Using SCAN in VASP, we calculate the minimum direct gap of 8 crystals that contain germanium one at a time until one reaches 2.377 eV, within 0.090 eV. The structures used here had previously been relaxed with LDA.

The following table gives the mean atomic mass, already available for all candidates.

```
candidate   structure  mean atomic mass (u)
SiGeSnN4       P2_1/m                    39
Si5GeN8            Pm                    23
HfGeO4           Cmmm                    53
GeSn5N8            Pm                    56
Hf5GeN8            Pm                    77
Si2Ge3SnN8         Pm                    36
SiGe             Imm2                    50
Ge3N4          P6_3/m                    39
```

Earlier results give a useful pointer here: among crystals that contain germanium, those with a higher mean atomic mass tend, in most cases, to have a smaller minimum direct gap.

A first calculation on Si2Ge3SnN8 yields 2.865 eV.

Since the value is too high, we move to a crystal with a higher mean atomic mass, namely SiGeSnN4 at 39 u. Its result is 2.331 eV.

The search thus ends with this crystal, which matches the target of 2.377 eV within the tolerance. In total it took two runs.